The question is which biaxial strain in the (0001) plane brings the strain normal to the plane of ZnS (P3m1) to −0.7 %, within 0.1 %. Runs with PET-OMat-S in UPET are used to find it. The calculations are available only at the following settings: -2.4, -1.2, +1.2 and +2.4 %.

The search begins at −1.2 %, which gives 0.7 %. The value obtained so far was too high. It is known that a crystal that is stretched in a plane usually gets thinner across it. The next run therefore used +1.2 %, on the side this points to. It gave −0.7 %. With this result, the target of −0.7 % is met within the tolerance. The search is complete.